In this example we wanted to know at which pressure the transverse speed of sound of AlP (zinc blende) reached 4.38 km/s, within 0.01 km/s. We answered this with PBEsol calculations in Quantum ESPRESSO 7.5. We could only run calculations at 0, 1.5, 3 and 6 GPa, so we limited the search to these settings.

We started at 0 GPa and got 4.42 km/s.

We had started at one end of the range, and the result there was already too high. Because no setting lay further out on that side, the search could only continue in the other direction. The next run used 1.5 GPa and returned 4.38 km/s.

The value lay within the tolerance, and the search was complete after two runs.